# Matching a target surface energy within films with (11-20) faces

Which of 11 films with (11-20) faces has a surface energy of 0.962 J/m², within 0.060 J/m²? You calculate the surface energy for one candidate at a time with SevenNet-0 in SevenNet 0.13.0.

The following table shows, for each candidate, the mean nearest-neighbour distance that earlier calculations report.

```
candidate,crystal structure,film,mean nearest-neighbour distance (Å)
GeTe(11-20),R3m,12.7 Å,2.769
LiYGa4(11-20),P-6m2,6.5 Å,2.721
Sn2Pb3Se3S2(11-20),R-3m,4.3 Å,2.723
GaIn2As2P(11-20),P3m1,6.3 Å,2.507
LaNi2Si(11-20),R-3m,6.0 Å,2.436
MgCd2S3(11-20),P3m1,4.1 Å,2.436
ZnCdTe2(11-20),P3m1,8.8 Å,2.684
HfTiC(11-20),R3m,4.7 Å,2.066
NaTiO2(11-20),R-3m,6.0 Å,2.031
LiAlS2(11-20),R3m,7.5 Å,2.234
MoN(11-20),WC type,4.3 Å,2.075
```

For films with (11-20) faces, previous calculations show that mean nearest-neighbour distance and surface energy mostly move in opposite directions. A larger mean nearest-neighbour distance thus points to a lower surface energy, and we choose accordingly.

1. For HfTiC(11-20), the first candidate, you obtain 2.326 J/m².
2. Too high, so you choose ZnCdTe2(11-20), whose mean nearest-neighbour distance is larger at 2.684 Å. The calculation gives 0.131 J/m².
3. The result lies below the target. You move to a smaller mean nearest-neighbour distance and pick LiAlS2(11-20) (2.234 Å), which yields 0.323 J/m².
4. Too low, so you choose MoN(11-20), whose mean nearest-neighbour distance is smaller at 2.075 Å. The calculation gives 1.555 J/m².

The search ends here without a match. The results so far and the rule that guides the search place the mean nearest-neighbour distance of the wanted crystal between 2.075 Å and 2.234 Å, but none of the untried candidates lies in that range. The closest result is that of MoN(11-20), at 1.555 J/m².